Tuning the band gap of AlIn2AsP2 (P3m1) through the pressure

At which pressure does the band gap of AlIn2AsP2 (P3m1) reach 1.45 eV, within 0.01 eV? We answer this with HSE06@PBE calculations in GPAW. All calculations start from structures that had already been relaxed with r2SCAN. Runs can be carried out at 0, 1.5, 3 and 6 GPa but not in between or beyond these settings.

Our first run is at 3 GPa and gives 1.56 eV.

The result lies above the target. To learn which way to go, we add a run at 0 GPa, which gives 1.33 eV.

A linear estimate from the last two results puts the target near 1.6 GPa. We therefore run at 1.5 GPa, the closest available setting, and obtain 1.45 eV.

Since this lies within the tolerance, no further runs are needed.